**Adjusting biaxial strain in the (001) plane to reach a target mean nearest-neighbour distance for SrNbO3 (cubic perovskite)**

Calculations with PET-MAD-S 1.6 in UPET 0.3.1 are used to find the biaxial strain in the (001) plane that gives SrNbO3 (cubic perovskite) a mean nearest-neighbour distance of 2.1909 Å, with a tolerance of 0.0006 Å. Runs are available at -1, -0.5, 0, +0.5 and +1 % and at no intermediate or further settings.

The first run, at 0 %, gives 2.1867 Å. Because stretching a crystal usually moves its atoms apart, a value that is too low indicates which side to search. The next setting was +0.5 %, and the result was 2.1896 Å. The last step did not go far enough, although the direction was correct. The run at +1 % gives 2.1924 Å. No available setting meets the target. The neighbouring settings +0.5 % and +1 % give results on either side of 2.1909 Å, both outside the tolerance. +0.5 % comes closest with 2.1896 Å, and linear interpolation places the target at about +0.73 %.